## Pd (fcc): tuning the entropy at 298 K through the pressure

We seek the pressure at which Pd (fcc) has an entropy at 298 K of 33.72 J/(K·mol of atoms). A deviation of 0.10 J/(K·mol of atoms) is accepted. The entropy at 298 K is calculated with PET-OMAD-S, using UPET. Only the settings 0, 2, 4, 6 and 8 GPa can be computed. Values between them are not available.

At 2 GPa, the starting point, the value is 34.98 J/(K·mol of atoms). This is too high. One run does not show which way to go. A second run is therefore made at 6 GPa. It gives 33.76 J/(K·mol of atoms). This lies within the tolerance of the target, so the search ends.